The aim is to find the biaxial strain in the (0001) plane at which Si (P6_3/mmc) has a bulk modulus of 90 GPa, within 1 GPa. The bulk modulus is calculated with PBEsol in Quantum ESPRESSO 7.5. Calculations are available only at 0, +1, +2 and +3 %.

A first calculation at +2 % gives 81 GPa. The value is below the target. Since a single run gives no direction, a second run follows at +3 %, with 75 GPa. The value moved away from the target. A run on the other side, at 0 %, gives 94 GPa. The last two runs, joined by a straight line, point to about +0.6 %. At +1 %, the nearest available setting, the result is 87 GPa. None of the available settings gives a result within the tolerance. The target 90 GPa lies between the results of the neighbours 0 % and +1 %. The closer one is +1 %, at 87 GPa. A linear estimate places the target at about +0.6 %.